Sought is a crystal among 14 crystals that contain selenium whose band gap is 0.761 eV (within 0.060 eV). Candidates are calculated one after the other with PBE+D3(BJ), using VASP. The crystal structures had been relaxed with PBE before these calculations. The candidates are listed with their known mean atomic mass.

```
candidate,mean atomic mass (u)
Zn4SeS3 (P3m1),54.58
SnSeS (Imma),76.58
ZnHgSe2 (R3m),105.98
ZnHg2SeS2 (P3m1),101.61
CuAgAs2Se2 (Pmn2_1),79.87
Hg5Te3Se2 (C2),154.37
ZnSe2 (Pa-3),74.44
AlGaAg2Se4 (I-4),78.54
MgCdSe2 (P3m1),73.66
BaHgSeO (Pm),108.22
NaLiSe2 (P3m1),46.97
GaAuGeTe2Se2 (C2),107.50
K3GaSe3 (P2_1/c),60.56
Al4AsPSe3 (P-6m2),50.08
```

For crystals that contain selenium, earlier results indicate that the band gap is mostly smaller when the mean atomic mass is higher. This trend was applied when selecting candidates.

AlGaAg2Se4 is calculated first, and its band gap comes out as 0.649 eV. Too low a value is found, so the search moves to a lower mean atomic mass. For ZnSe2, with 74.44 u, 0.724 eV is obtained. This crystal is therefore the one that was sought, and the search ends after two runs.